The aim was to find which of 14 crystals that contain zirconium had a mean nearest-neighbour distance of 1.7089 Å, within 0.0200 Å. The mean nearest-neighbour distance was calculated for one candidate at a time with r2SCAN in VASP.

Known values of mean atomic mass for the candidates are listed below.

```
candidate   structure  mean atomic mass (u)
ZrHfO4       P2_12_12                 55.62
SrCaZr2O6      P4/mmm                 40.61
ZrSi3O8          P3m1                 25.29
Zr2NbCN2         Imm2                 52.56
Zr2HfO           C2/c                 94.23
ZrPtP2Cl2        P2/m                 69.86
ZrGeO4           Pmmm                 37.98
ZrTiSi2O8          P3                 26.94
ZrHf2C2N         C2/m                 81.04
Ba3ZrTi2O9       P4mm                 49.53
Zr3HfO8            P1                 48.35
ZrSiGeSnO8       Pmmm                 36.55
ZrHfTiRuN4       P2/m                 59.33
Sr2ZrHfO6      P2_1/c                 54.09
```

Earlier results for crystals that contain zirconium showed that those with a higher mean atomic mass mostly had a larger mean nearest-neighbour distance. This guided the choice of candidates. The first calculation, for Sr2ZrHfO6, gave a mean nearest-neighbour distance of 2.1727 Å. Since the value was too high, ZrTiSi2O8 was calculated next, as its mean atomic mass of 26.94 u was lower. The result was 1.7060 Å. After two runs, ZrTiSi2O8 gave 1.7060 Å, which met the target.